# Finding a crystal with a chosen effective electron mass among crystals that contain lutetium

The question: which of 8 crystals that contain lutetium has an effective electron mass of 0.42 mₑ, within 0.04 mₑ? The effective electron mass is calculated with rSCAN in VASP 6.6.1, one candidate at a time. The geometries come from an earlier relaxation with r2SCAN.

For each candidate, earlier calculations provide the band gap. These values are collected below.

```
candidate  structure  band gap (eV)
LuNb2AlO8         Cm           3.54
LaLuO3          P3m1           4.51
LuTaO4          C2/m           4.27
LuZrNO2         Pmma           1.43
LuScTa2O8         Cm           4.14
LuTa2InO8         P2           4.18
LuVS4       I4_1/amd           0.78
LaLuAl2O6        R32           5.38
```

For crystals that contain lutetium, band gap and effective electron mass tend to rise together. A larger band gap mostly means a larger effective electron mass. This trend steers the search.

The search begins with LuTa2InO8, which gives 1.92 mₑ.

We are above the target. We pick a crystal with a smaller band gap. That is LuZrNO2, with 1.43 eV, and it gives 0.40 mₑ.

This is the crystal we wanted. No further candidates are needed.